A crystal with a given elastic constant C13 among crystals that contain selenium

Which of 10 crystals that contain selenium has an elastic constant C13 of 43 GPa, within 1 GPa? The elastic constant C13 is calculated with revPBE+D3(BJ) in CP2K 2026.2, one candidate at a time.

Each candidate's mean nearest-neighbour distance, taken from earlier calculations, is listed below.

```
candidate           mean nearest-neighbour distance (Å)
Cd2HgSe2S (I-4m2)                                 2.596
InSe (P6_3/mmc)                                   2.661
Cd3Hg2SeS4 (R3m)                                  2.549
Cd2HgTe2Se (I-4m2)                                2.738
Zn2SeS (P-4m2)                                    2.357
Bi2Se3 (R-3m)                                     2.898
Cd2SeS (P-4m2)                                    2.565
Zn2Hg2SeS3 (P3m1)                                 2.406
Zn2Cd3SeS4 (R3m)                                  2.441
Cd5TeSe4 (I-4m2)                                  2.666
```

Earlier results for crystals that contain selenium show that those with a larger mean nearest-neighbour distance mostly have a lower elastic constant C13. This guides the choice. For InSe, tried first, the elastic constant C13 comes out at 16 GPa. Too low. Next is Zn2SeS, whose mean nearest-neighbour distance is smaller (2.357 Å). Result: 61 GPa. A linear estimate places the target near a mean nearest-neighbour distance of 2.479 Å. Of the remaining candidates, Zn2Cd3SeS4 (2.441 Å) is closest and yields 46 GPa. The result is too high. Cd3Hg2SeS4, with the larger mean nearest-neighbour distance of 2.549 Å, follows and gives 43 GPa. This matches 43 GPa within the tolerance, so this crystal is the one looked for.